**Finding a crystal with a target defect formation energy among point defects in crystals that contain yttrium**

We screen 11 point defects in crystals that contain yttrium for a defect formation energy of 5.2 eV, allowing 0.4 eV, with sequential SevenNet-l3i5 calculations in SevenNet 0.13.0. The table below gives the outward shift of the neighbours of every candidate from earlier calculations.

| candidate | crystal structure | defect | mean outward shift of neighbours (Å) |
|---|---|---|---|
| YSc2N3 | C2/m | Sc vacancy (site 1 of 3), cell of 23 atoms | 0.14 |
| YNbO4 | P2_1 | Nb vacancy, cell of 23 atoms | 0.49 |
| YCu4Au | F-43m | Y-on-Cu antisite, cell of 24 atoms | 0.11 |
| Y2ScAlO6 | R3 | Y vacancy (site 2 of 2), cell of 39 atoms | 0.31 |
| NaLiY2O4 | P2_1 | Na-on-Y antisite (site 2 of 2), cell of 32 atoms | 0.14 |
| YScInN3 | P3m1 | Sc vacancy, cell of 23 atoms | 0.14 |
| YTaSi2O8 | I-4 | O vacancy (site 2 of 2), cell of 23 atoms | -0.26 |
| LuYAl2O6 | Imm2 | Lu vacancy, cell of 39 atoms | 0.24 |
| YSc4N5 | C2/m | Sc vacancy (site 2 of 2), cell of 29 atoms | 0.18 |
| BaY2O4 | spinel | O vacancy, cell of 27 atoms | 0.02 |
| NaYS2 | R-3m | Na vacancy, cell of 27 atoms | 0.05 |

For point defects in crystals that contain yttrium, a larger outward shift of the neighbours mostly goes with a higher defect formation energy in earlier results. We use this trend to choose the next candidate.

Our first calculation, for the Lu vacancy in LuYAl2O6, gives 12.0 eV. Since the result is too high, the next candidate has a smaller outward shift of the neighbours. The O vacancy in BaY2O4 (0.02 Å) gives 6.7 eV. To bring the value down, we move to the O vacancy in YTaSi2O8, which has a smaller outward shift of the neighbours (-0.26 Å). Its result is 5.4 eV. The crystal thus meets the target of 5.2 eV, and no further candidate is needed.